# Adjusting the shear strain between [110] and [001] to obtain the required mean nearest-neighbour distance in K2PtBr6 (Fm-3m)

Using VASP with r2SCAN, a series of runs is made to locate the shear strain between [110] and [001] at which the mean nearest-neighbour distance of K2PtBr6 (Fm-3m) matches 2.7384 Å to within 0.0006 Å. The set of permitted settings is limited to 0, +1.2, +2.4 and +3.6 %, and any run must use one of these.

Run one is made at 0 % and gives 2.7466 Å. The first run was made at one end of the range of settings, and its value came out too high. Only settings on one side of it therefore remain, so +2.4 % was run next, giving 2.7386 Å. The target is reached to within tolerance, and the search ends.